### Searching crystals that contain aluminium for a chosen minimum direct gap

The task is to find, among 10 crystals that contain aluminium, one with a minimum direct gap of 0.828 eV, give or take 0.080 eV. Each candidate is calculated in turn with PBEsol in VASP. Earlier calculations already give the volume per atom of each candidate. The table below lists them.

```
candidate,volume per atom (Å³)
AlGa6InN8 (Cm),11.7
AlGa4N5 (R-3m),9.2
Al3Ga3InAs7 (Cm),23.5
LaYAl2O6 (P2_1/c),13.1
Al2In2AsP3 (Pm),23.5
AlSnBrN2 (I-4m2),15.5
Al4As3P (P-43m),22.3
Y4AlN5 (R-3m),13.1
ZrAl2PbO6 (I-42m),10.3
YAl3InN5 (Imm2),10.4
```

In earlier results for crystals that contain aluminium, those with a larger volume per atom mostly had a smaller minimum direct gap. This rule shapes which candidate comes next.

The first candidate is Al4As3P. Its minimum direct gap comes out at 1.226 eV. That is too high, so the next candidate should have a larger volume per atom. The choice is Al3Ga3InAs7, whose volume per atom is 23.5 Å³. It gives 0.783 eV. It lies within the tolerance, so this is the crystal that was sought. The search took two runs.